### Finding the biaxial strain in the (001) plane that gives MgZn2CdTe4 (Cm) a chosen strain normal to the plane

For MgZn2CdTe4 (Cm), what biaxial strain in the (001) plane gives a strain normal to the plane of -1.5 % within 0.2 %? Calculations with PBEsol, done in GPAW 26.7.0, will tell us. Keep in mind that the search is limited to the settings -1.5, -0.75, +0.75 and +1.5 %, because runs can only be carried out at these.

At -0.75 %, the starting point, the calculation yields 0.8 %. The result so far is too high. Since a crystal that is stretched in a plane usually gets thinner across it, the next setting should lie on the side that corrects this, so we ran +1.5 %, which gave -1.6 %. That is close enough to the target of -1.5 %, and no further runs were needed. In total the search took two runs.